Identification of a crystal with a specified effective hole mass among crystals that contain yttrium

For 11 crystals that contain yttrium, the task is to find one whose effective hole mass equals 0.78 mₑ within 0.08 mₑ, by calculating the effective hole mass of single candidates in GPAW with r2SCAN. Prior to these calculations, the structures had been relaxed using PBEsol.

The band gap of each candidate is known from earlier calculations and is listed below.

| candidate | structure | band gap (eV) |
|---|---|---|
| YAl2InO6 | P-3m1 | 3.326 |
| YTaSi2O8 | I-4m2 | 3.953 |
| LaYH2O4 | Pm | 4.492 |
| YAlGa2O6 | R3 | 3.977 |
| YTaSiGeO8 | I-4m2 | 3.986 |
| CaY2Se4 | spinel | 2.549 |
| Y3TaO7 | C222_1 | 4.010 |
| YScN2 | P3m1 | 1.586 |
| YGa2InN4 | P-42m | 1.291 |
| Y3Sc2InN6 | P2/m | 0.965 |
| CsYTe2 | R-3m | 1.533 |

For crystals that contain yttrium, earlier results indicate that the effective hole mass is mostly larger where the band gap is larger. The candidates are chosen on this basis.

The search begins with LaYH2O4, giving 2.21 mₑ.

As the last result is too high, CaY2Se4, with a smaller band gap (2.549 eV), was calculated next and gave 0.74 mₑ.

The value falls within the tolerance, so the search was stopped at this crystal.